Which biaxial strain in the (001) plane gives Al2Ga4AsP5 (Cm) a mean nearest-neighbour distance of 2.3464 Å, within 0.0020 Å? This is determined with PET-MAD-S 1.6 in UPET. No settings other than -2, -1, 0, +1 and +2 % are available for runs.

First run at 0 %: 2.3693 Å. The value so far is too high. Since stretching a crystal usually moves its atoms apart, the next run uses −2 %, which gives 2.3470 Å. This is within the tolerance. The search is complete after two runs.